**Adjusting the lattice parameter a of H4SeC7 (Pbca) by varying the pressure**

The task is to find the pressure at which H4SeC7 (Pbca) has a lattice parameter a of 6.3164 Å, allowing a deviation of 0.0100 Å. To do so, we perform calculations with r2SCAN+D3(BJ) in the unnamed plane-wave code. In the present case, a calculation can be run at 0, 1, 2 and 4 GPa only.

The first run, at 0 GPa, gives 6.4208 Å. The value so far is too high. We know that pressure usually shortens the lattice parameters, so the next setting to try is 1 GPa. It gives 6.3144 Å. With this result the target is met within the tolerance. In total the search required two runs. If we interpolate between the results, we find that exactly 6.3164 Å would be obtained at approximately 0.98 GPa.